Using r2SCAN in VASP 6.6.1, we look for the biaxial strain in the (100) plane at which the volume per atom of GaPt6Pb (P4/mmm) comes to 16.155 Å³, with a tolerance of 0.008 Å³. For this question, the available settings are 0, +0.5, +1 and +1.5 %, and we cannot compute any values in between.

The first run, at 0 %, gives 16.106 Å³.
The current value is too low, and stretching a crystal usually gives it more volume. The next setting is therefore +0.5 %. It returns 16.161 Å³.
The search stops here, with two runs in total, because this value matches 16.155 Å³ closely enough.
Interpolation between the runs places the exact value of 16.155 Å³ at about +0.445 %.